Here 11 crystals that contain oxygen are screened for a band gap of 2.57 eV, with a tolerance of 0.20 eV, by calculating one candidate after the other with PBE+D3(BJ) in the unnamed code. The table below gives the mean atomic mass of each candidate, which is already available.

```
candidate                  mean atomic mass (u)
Ga2O3 (corundum)                           37.5
LaTaNO2 (Imma)                             73.2
BaSnO3 (cubic perovskite)                  60.8
CoO (rock salt)                            37.5
SnO2 (R-3m)                                50.2
TiO2 (rutile)                              26.6
MgPH6NO5 (Pmn2_1)                          11.1
In2CdO4 (spinel)                           58.0
BaO (rock salt)                            76.7
SiO2 (P4_12_12)                            20.0
BaTiO3 (P4mm)                              46.6
```

In earlier results for crystals that contain oxygen, those with a higher mean atomic mass have mostly had a smaller band gap, and this guides the choice here. First up is MgPH6NO5, with a result of 5.09 eV. Being too high, this calls for a candidate with a mean atomic mass that is higher. Ga2O3, at 37.5 u, gives 2.58 eV. This is the one we were after, which ends the search after two runs.